Which of 11 crystals of space group P6_3/mmc that contain oxygen has a density of 2.506 g/cm³, within 0.200 g/cm³? We calculate the density for one candidate at a time, with r2SCAN+D3(BJ)-ATM in the unnamed code. The known values of the mean atomic mass are these:

| candidate | mean atomic mass (u) |
|---|---|
| GaCuO2 | 41.32 |
| LiO | 11.47 |
| LiNbO2 | 32.96 |
| ScAuO2 | 68.48 |
| WO2 | 71.95 |
| TaO2 | 70.98 |
| AlCuO2 | 30.63 |
| LaCuO2 | 58.61 |
| RbScO2 | 40.61 |
| CuScO2 | 35.12 |
| LaAgO2 | 69.69 |

Earlier results for crystals of space group P6_3/mmc that contain oxygen show a pattern. Those with a higher mean atomic mass mostly have a higher density. We use this to choose the next candidate.

Our first choice is WO2. The calculated density is 10.391 g/cm³.

The value is above the target. Next comes LiO, whose mean atomic mass is lower at 11.47 u. The result is 2.430 g/cm³.

It is within the tolerance, so the search ends with this crystal.